This search uses MACE-MPA-0 in MACE to find out at which share of Ge replaced by Si the lattice parameter a of Ge2N2O (Cmc2_1) comes to 9.331 Å, within 0.020 Å. The available settings are limited to 0, 25, 50, 75 and 100 %.

We start at 100 %, which gives 8.972 Å. Run one used an extreme setting, and its value was too low. That leaves settings on one side only, and 50 % comes next, giving 9.214 Å. A linear estimate from the last two runs points to about 26 %. The closest setting we can use is 25 %, and it gives 9.331 Å. This result is within tolerance, and the search is done.